Among 12 crystals of four elements, we look for one with a maximum zone-centre phonon frequency without LO shift of 283 cm⁻¹ within 20 cm⁻¹. PET-MAD-S 1.6 calculations in UPET handle one candidate after the other. The following table lists the volume per atom for each candidate, taken from earlier calculations.

| candidate | structure | volume per atom (Å³) |
|---|---|---|
| Sc2TaAsN4 | P-6m2 | 11.111 |
| In4SbAsP2 | Cm | 28.519 |
| Cd5HgTe3S3 | P3m1 | 30.159 |
| GeSb2Te2S2 | I-4m2 | 28.280 |
| Zr2GeSnO8 | I-4 | 10.983 |
| Mo2Sn2N5F5 | Pm | 15.015 |
| ZrHf2NbSi4 | Pmm2 | 17.383 |
| AlGaSbAs | R3m | 25.845 |
| Ca2Y2P2C | P-6m2 | 24.713 |
| TiTaSi3Ge | C2 | 14.517 |
| Sc2GaB3Sb6 | P3m1 | 23.544 |
| Na2SrSiS4 | I-42m | 23.435 |

Among crystals of four elements, a larger volume per atom mostly goes with a lower maximum zone-centre phonon frequency without LO shift, according to earlier results. The search uses this to pick candidates.

We start with Na2SrSiS4, whose maximum zone-centre phonon frequency without LO shift comes out as 499 cm⁻¹.

To bring the value down, the next candidate is Cd5HgTe3S3, with a larger volume per atom of 30.159 Å³. It gives 273 cm⁻¹.

This is the crystal the search looks for, so the search stops.